**Finding a crystal of chosen work function among sheets that contain tantalum**

The aim is to find, among 10 sheets that contain tantalum, one with a work function of 4.8 eV, to within 0.1 eV. The work function is calculated with PBE+D3(BJ) in VASP 6.6.1, one candidate at a time. Earlier calculations give the following mean nearest-neighbour distance for each candidate.

| candidate | form | mean nearest-neighbour distance (Å) |
|---|---|---|
| LiTa2S4 | single layer | 2.4710 |
| TaMoS4 | 2 layers | 2.4224 |
| TaMoSe4 | 3 layers | 2.5538 |
| Ta2PdSe2S4 | 2 layers | 2.4343 |
| HfTaSe4 | 2 layers | 2.6143 |
| TaWMoS6 | single layer | 2.4165 |
| Ta2PdS6 | 2 layers | 2.4031 |
| Ta2Se3S | 2 layers | 2.5270 |
| Hf3TaSe8 | 2 layers | 2.6361 |
| HfTaSn2S8 | single layer | 2.5154 |

For sheets that contain tantalum, earlier data link a larger mean nearest-neighbour distance to a smaller work function in most cases, and this steers the selection.

A first calculation, for Ta2Se3S, gives 5.5 eV.

The last result is too high, so a crystal with a larger mean nearest-neighbour distance comes next: HfTaSe4, at 2.6143 Å. It gives 4.8 eV.

Close enough to 4.8 eV, so this crystal is the one looked for.